# Locating the share of O replaced by Cl at which RuO2 (rutile) reaches the wanted lattice parameter c

We look for the share of O replaced by Cl that gives RuO2 (rutile) a lattice parameter c of 3.1369 Å, to within 0.0020 Å, using PBEsol in VASP. The setup allows runs at 0, 6.25, 12.5 and 25 % and at no other settings.

The run at 12.5 % gives 3.1270 Å. Below target, direction unknown. Second run at 0 %: 3.0942 Å. The last change takes us further off. A run at 25 %, on the other side, yields 3.1381 Å. This meets the target of 3.1369 Å, so no further runs are needed. We interpolate between runs and find that exactly 3.1369 Å corresponds to about 23.65 %.